YbC6 (P6_3/mmc): solving for the biaxial strain in the (0001) plane at a given density

For YbC6 (P6_3/mmc), which biaxial strain in the (0001) plane brings the density to 5.906 g/cm³, within 0.009 g/cm³? Each trial is a PET-OMat-S calculation in UPET. The available settings are -2.25, -1.5, -0.75 and 0 %. There are no runs at any other setting.

The first calculation, at 0 %, yields 5.840 g/cm³.

Current value: too low. The physics says that stretching a crystal usually lowers its density, so the next setting is -0.75 %, and it yields 5.903 g/cm³. Inside the tolerance. The search finishes after two runs.